The electron affinity of AlBN2 (P3m1) as a function of thickness of a film with (11-20) faces

For AlBN2 (P3m1), the electron affinity depends on the thickness of a film with (11-20) faces. We look for the setting that gives 2.46 eV, within 0.03 eV, using PBEsol in GPAW. The available settings are limited to 4.3, 5.7, 7.1 and 8.6 Å. Other settings cannot be computed.

The search begins at 5.7 Å, and this run gives 2.77 eV. That is too high. One run does not show which way to go, so a second run follows at 8.6 Å. It gives 2.44 eV. The result lies within the tolerance, so no further runs are needed.